For Sn3PbO4 (single layer), the strain along the line at right angles to a shortest lattice vector under uniaxial stress is sought at which the maximum zone-centre phonon frequency without LO shift comes to 523 cm⁻¹ (within 1 cm⁻¹). The runs use PBEsol in the unnamed plane-wave code. Runs are possible only at the following settings: -1.6, -0.8, 0 and +0.8 %.

The search starts at 0 %, which gives 520 cm⁻¹. This is too low, and one run does not show which way to go. A second run at -0.8 % gives 525 cm⁻¹. Result: no setting qualifies. The neighbours -0.8 % and 0 % bracket 523 cm⁻¹ without reaching the tolerance. -0.8 % is nearer, with 525 cm⁻¹. On a straight line between them, 523 cm⁻¹ is reached at about -0.48 %.